## Searching crystals that contain palladium for a target maximum zone-centre phonon frequency without LO shift

The aim is to find, among 14 crystals that contain palladium, a crystal whose maximum zone-centre phonon frequency without LO shift comes to 211.2 cm⁻¹ within 10.0 cm⁻¹. The maximum zone-centre phonon frequency without LO shift of one candidate at a time is calculated with MACE-MPA-0 in MACE. Before any calculation of the target property, the mean atomic mass of every candidate was already available, as listed below.

```
candidate               mean atomic mass (u)
Ni4CuPdSn2 (R-3m)                      80.27
PdPt3Si3Ge (Pm)                       106.07
Ta8Pd (I4/mmm)                        172.67
CoPdSi2 (Pmc2_1)                       55.38
CoNiPdSi6 (P3m1)                       43.62
FePd2Ir (Heusler)                     115.23
PdPtSn2 (Pmn2_1)                      134.73
Ba2Ca2CdPd3O8 (P4/mmm)                 57.15
Ni3Pd3Sb2 (I-4m2)                      92.36
NiPdRu6Si4 (Pm)                        73.66
FeCo2Pd2 (I4/mmm)                      77.31
BaPdS3 (P6_3/mmc)                      67.99
Cu2PdPtO4 (P2/m)                       61.57
Fe2Ni9Pd (Cmmm)                        62.20
```

For crystals that contain palladium, earlier results show that the mean atomic mass and the maximum zone-centre phonon frequency without LO shift mostly move in opposite directions, with a higher mean atomic mass usually meaning a lower maximum zone-centre phonon frequency without LO shift. This pattern guided which candidates were tried.

Calculating CoPdSi2 first yields a maximum zone-centre phonon frequency without LO shift of 359.3 cm⁻¹. To bring the value down, the search turns to Ni3Pd3Sb2, which has a higher mean atomic mass of 92.36 u. Its result is 198.7 cm⁻¹. Drawing a straight line through the two most recent results places the target near a mean atomic mass of 89.48 u. The nearest remaining candidate is Ni4CuPdSn2 (80.27 u), which yields 201.7 cm⁻¹. With this the search ended, since this crystal meets the target of 211.2 cm⁻¹, after three runs in total.